Our target is a density of 2.77 g/cm³ for K5CuSb2 (R-3m), within 0.01 g/cm³, and the setting to vary is the biaxial strain in the (0001) plane. Each run is a PET-OMat-S calculation in UPET. Any answer has to come from a short list, since runs are available at -2.4, -1.2, 0, +1.2 and +2.4 % and nowhere in between.

At 0 %, the starting point, the result is 2.83 g/cm³. So far the value is too high. Since stretching a crystal usually lowers its density, the next setting to try is +2.4 %, which gives 2.71 g/cm³. If the last two results are joined by a straight line, the target lies at about +1.2 %. The nearest setting available, +1.2 %, gives 2.77 g/cm³. The result is within the tolerance, so the search finishes after three runs.